The aim here is to find the biaxial strain in the (100) plane at which SiO2 (Pccn) has a volume per atom of 14.006 Å³, within 0.020 Å³, using PBEsol calculations in Quantum ESPRESSO. The workflow supports runs at the following settings only: -0.8, 0, +0.8 and +1.6 %.

At 0 %, the initial run yields 13.773 Å³.
Because stretching a crystal usually gives it more volume and the current value is too low, the workflow selects +1.6 % as the next setting. It returns 14.007 Å³.
This lies within the tolerance, so the search ends.